Among 10 crystals of four elements, one is sought with a volume per atom of 29.6 Å³, within 0.6 Å³. Since each volume per atom must be calculated with PET-OMAD-S in UPET 0.3.1, the candidates are taken one by one.

The following table gives the known mean atomic mass of every candidate.

| candidate | mean atomic mass (u) |
|---|---|
| Zn3Hg3Se2S4 (P1) | 90.3 |
| CdCu2SnTe4 (Aem2) | 108.6 |
| Al2In3AsP4 (R3m) | 59.7 |
| InB2PN2 (Cm) | 32.6 |
| Co2Ni2RuSi10 (R3m) | 41.1 |
| ZrTiPb2O6 (P4mm) | 64.9 |
| Ta2MoCN2 (Amm2) | 83.0 |
| HfTi2CN2 (Imm2) | 52.4 |
| Al2GaInO6 (P-3m1) | 33.5 |
| In2BSb2P (P3m1) | 85.8 |

In earlier results for crystals of four elements, the mean atomic mass and the volume per atom mostly rise together: a higher mean atomic mass goes with a larger volume per atom. This is used to select the next candidate. Starting with Ta2MoCN2, the volume per atom is found to be 11.2 Å³. Too low. We move to a higher mean atomic mass and take CdCu2SnTe4, whose mean atomic mass is 108.6 u. The result is 29.7 Å³. This agrees with the target of 29.6 Å³ within the tolerance, which identifies the crystal sought after two runs.